This search looks for the biaxial strain in the (100) plane that brings the electronic permittivity of PbClF (P4/nmm) to 4.830 within 0.004. All runs use PBEsol in the unnamed plane-wave code. Runs are possible at -3, -2, -1 and 0 % only, so the answer has to be one of these settings.

The search begins at 0 %, with a result of 4.802. With the first setting already at the limit of the range and its result too low, every remaining candidate lies on one side. Next in line is -2 %, with a result of 4.854. A straight line through the last two runs reaches the target at about -1.1 %. The nearest available setting is -1 %, which gives 4.828. With this value inside the tolerance, the search stops after three runs.